One candidate at a time, the elastic constant C11 is calculated with MACE-MPA-0+D3(BJ) in MACE 0.3.16 until one of 11 crystals of three elements gives 394.4 GPa within 10.0 GPa. Volume per atom of each candidate, from earlier calculations:

```
candidate,structure,volume per atom (Å³)
ZrSiTe,P4/nmm,20.4
ScAl3O6,R-3,10.2
CaZrO3,cubic perovskite,14.2
InAgO2,R-3m,15.1
CsZnCl3,cubic perovskite,24.9
MgZn2Se3,P3m1,24.0
Li7Cu2N3,R-3m,10.5
Al2SbP,R3m,23.9
Ba3SnO5,I4/mcm,18.7
In5Sb2As3,R3m,31.1
GaAlAs2,P3m1,22.9
```

Among crystals of three elements, those with a larger volume per atom have mostly had a lower elastic constant C11 in earlier results. The choice follows this trend.

Starting with InAgO2, the elastic constant C11 comes out as 144.6 GPa. A smaller volume per atom should raise the result. Candidate Li7Cu2N3 (10.5 Å³) gives 139.3 GPa. Contrary to the expected trend, Li7Cu2N3 ends up further from the target. The volume per atom does not account for everything. Since the value is below the target, ScAl3O6 follows, with its smaller volume per atom of 10.2 Å³. It gives 390.2 GPa. The target was 394.4 GPa, and this crystal meets it. Search stopped after three runs.